Which biaxial strain in the (0001) plane brings the volume per atom of AlSb (wurtzite) to 30.711 Å³, within 0.040 Å³? Calculations with PBE, carried out in VASP 6.6.1, settle this. The available runs are limited to -0.5, 0, +0.5 and +1 %.

The first run, at 0 %, gives 30.238 Å³.

At this stage the value is too low. Because stretching a crystal usually gives it more volume, the search moves to +0.5 %. The result is 30.474 Å³.

The last two runs define a straight line. It meets the target at roughly +1.00 %, so the next run is at +1 %. The value is 30.712 Å³.

This value is close enough to the target of 30.711 Å³. No further run is needed.